The search concerns 8 films that contain nickel, and the goal is a net spin moment per atom of 0.34 μB, within 0.05 μB. With LDA in the unnamed plane-wave code, the candidates are calculated one at a time.

Earlier calculations give the mean nearest-neighbour distance of each candidate, as listed in the following table.

```
candidate         crystal structure                     film  mean nearest-neighbour distance (Å)
Co2NiPt3(11-20)                   –   8 Å, Ni at the surface                                 2.51
Li2FeNiO4(100)                I-4m2                    3.9 Å                                 1.86
Fe3CoNiPt(11-20)               P3m1                    7.9 Å                                 2.35
Cd3NiO4(10-10)                    –  12 Å, Ni at the surface                                 2.02
MnNiS2(10-10)                  R-3m                    4.8 Å                                 2.14
Co2Ni2Pd(110)                  I4mm                    3.5 Å                                 2.32
CdNiO2(11-20)                  P3m1                    4.9 Å                                 1.89
FeCoNi(010)                    Imm2                    5.2 Å                                 2.40
```

In the search that follows, one guide is the trend seen earlier for films that contain nickel: where the mean nearest-neighbour distance is larger, the net spin moment per atom is mostly larger as well.

1. For Co2Ni2Pd(110), the first candidate, the calculation gives 1.09 μB.
2. Since the value exceeds the target, the search moves to Cd3NiO4(10-10), whose mean nearest-neighbour distance of 2.02 Å is smaller. Its result is 0.24 μB.
3. This is too low, so a crystal with a larger mean nearest-neighbour distance comes next: MnNiS2(10-10), with 2.14 Å. It gives 0.35 μB.

This crystal is the one sought, and the search ends after three runs.